## Setting the volume per atom of Cs2AgBiF6 (Fm-3m) through the share of Cs replaced by Rb

Using PET-MAD-S 1.6 in UPET, I looked for the share of Cs replaced by Rb that brings the volume per atom of Cs2AgBiF6 (Fm-3m) to 20.300 Å³, to within 0.040 Å³. Keep in mind that we can run it at 0, 25, 50, 75 and 100 %, and at no other setting.

The first run, at 75 %, gave 19.949 Å³.

This is below the target, but a single run doesn't show which way to move. A second run at 25 % gave 20.314 Å³.

This result is close enough to 20.300 Å³, so no further runs are needed. The search took two runs in total.

Interpolating between the runs, exactly 20.300 Å³ would be reached at about 26.9 %.